## Screening crystals of three elements for a target volume per atom

Among 9 crystals of three elements, one with a volume per atom of 21.9 Å³, within 0.4 Å³, was sought. Candidates were calculated one after another with PBE+U, using VASP.

The following table gives the known mean atomic mass of each candidate.

```
candidate  structure  mean atomic mass (u)
GdNi9Si4      I4/mcm                 56.99
Cr2Cd3O7        Cmcm                 46.10
V5Hg3O14        P31m                 49.11
MnW2O6            P1                 57.62
V3In2O8         P4bm                 39.27
Eu2ReB2         Pnma                102.35
Eu2Ag3Si5       Ibam                 76.80
Gd2Zn2O5        C2/c                 58.36
Cs6V2O7       P2_1/c                 67.42
```

The search was guided by a trend seen earlier for crystals of three elements: where the mean atomic mass was higher, the volume per atom was mostly larger as well.

First, Eu2Ag3Si5 was taken, giving a volume per atom of 20.1 Å³. To raise the value, Eu2ReB2 was calculated next, its mean atomic mass being 102.35 u and thus higher. The result was 21.7 Å³. This crystal matched the target of 21.9 Å³, and the search was ended after two runs.